Task: find the share of Zn replaced by Cu at which the mean nearest-neighbour distance of ZnS (zinc blende) reaches 2.31 Å, within 0.01 Å. Calculations with HSE06 in VASP 6.6.1. Runs are available only at 0, 25, 75 and 100 %.

Initial setting 75 %, result 2.27 Å. Below target, direction unknown from one point. Second run at 25 % gives 2.31 Å. The result is close enough to 2.31 Å. Search ends.